Here is how I looked for the pressure that brings the shortest interatomic distance of HgTe (zinc blende) to 2.581 Å, within 0.009 Å. All runs used PBE in the unnamed code. For the setting itself, the options are limited to -2, -1, 0, 0.9, 2.1, 4.5, 9, 15, 22.5 and 30 GPa.

First I tried 0 GPa and got 2.880 Å.

With the current value too high, and given that pressure usually brings the atoms closer together, the sensible next step was 9 GPa. It produced 2.721 Å.

Going by a straight line through the last two points, about 16.92 GPa should hit the target. The nearest setting, 15 GPa, gave 2.661 Å.

A linear estimate from the last two runs gives about 23.00 GPa. Running at 22.5 GPa, the nearest setting available, gave 2.604 Å.

Since the last step moved toward the target without reaching it, I continued to 30 GPa and got 2.560 Å.

Neither of the adjacent settings 22.5 GPa and 30 GPa gets within the tolerance, although 2.581 Å lies between what they give. The best of them is 30 GPa, with 2.560 Å. By linear interpolation the target would be reached at about 26.42 GPa, which is not one of the available settings.